For Pb4Te2SeS (R3m), the biaxial strain in the (0001) plane is sought at which the mean nearest-neighbour distance equals 3.0766 Å within 0.0010 Å. The search uses LDA as implemented in Quantum ESPRESSO. It should be borne in mind that the workflow permits runs at 0, +1, +2 and +3 % alone.

Run one is made at +1 % and gives 3.0577 Å. It is known that stretching a crystal usually moves its atoms apart. With the present value too low, the search therefore moves to +2 %, which returns 3.0673 Å.

The last two points, joined by a straight line, meet the target at around +3.0 %. Taking the nearest available setting, +3 %, the result is 3.0770 Å. The result is within tolerance, which concludes the search.